Problem: which of 12 crystals of two elements has a density of 10.2 g/cm³ within 0.5 g/cm³? The density is calculated one candidate at a time with PW91 in ABINIT 10.8.3.

The mean atomic mass of each candidate is already known and is listed below.

```
candidate,structure,mean atomic mass (u)
Ta2C,CdI2 type,125
NaH,rock salt,12
BaSe,rock salt,108
TiOs,CsCl type,119
AgMo,Cmmm,102
LiH,rock salt,4
GeSe,rock salt,76
BaSi,Cmcm,83
SiO2,P4_12_12,20
WN,zinc blende,99
WP,WC type,107
NbN,rock salt,53
```

Among crystals of two elements, a higher mean atomic mass has in earlier results mostly gone with a higher density. The choice of candidates follows this rule.

1. Starting with NbN, the calculated density is 8.2 g/cm³.
2. Too low. Next: GeSe, with a higher mean atomic mass (76 u). Result: 5.5 g/cm³.
3. Contrary to the guide, GeSe moves the result away from the target. The mean atomic mass is therefore not the only factor, and the search goes on. Since the value lies below the target, TiOs is chosen for its higher mean atomic mass of 119 u. It yields 13.3 g/cm³.
4. From a straight line through the two latest results, the mean atomic mass sought is about 102 u, so AgMo, whose mean atomic mass of 102 u is nearest among those remaining, is calculated next. It gives 10.2 g/cm³.

This crystal is the one sought, and the search ends after four runs.